To find the biaxial strain in the (001) plane at which TiMoH (Amm2) has a Fermi velocity of 4.082 ×10⁵ m/s (within 0.010 ×10⁵ m/s), I ran a series of PBEsol calculations with VASP. We can run the calculation at -2.4, -1.6, -0.8 and 0 % and at no other setting.

At -0.8 %, the first result is 4.152 ×10⁵ m/s. That is higher than wanted. To find out in which direction to move, a second run was done at 0 %, with the result 4.080 ×10⁵ m/s.

That is within the tolerance of the target, so the search stops here. Interpolated from the runs, exactly 4.082 ×10⁵ m/s corresponds to around -0.022 %.